**Finding the thickness of a film with (001) faces at which Ti2Cu (I4/mmm) reaches a target density of states near the Fermi level**

We determine at what thickness of a film with (001) faces the density of states near the Fermi level of Ti2Cu (I4/mmm) comes to 2.62 states/eV per atom within a tolerance of 0.07 states/eV per atom. The calculations are carried out with PBEsol in VASP. Within the present set of calculations, the setting can take only the values 5.3, 10.6, 15.9 and 21.2 Å, and values in between are not accessible.

A first calculation at 15.9 Å gives a value of 1.32 states/eV per atom. Since the value is too low and a single point cannot indicate which way to proceed, a second run at 10.6 Å follows. It gives 1.77 states/eV per atom. The change moved the value toward the target without reaching it. The next run is therefore made further on, at 5.3 Å, and yields 2.60 states/eV per atom. This lies within the tolerance around the target of 2.62 states/eV per atom, so the search ends here after three runs.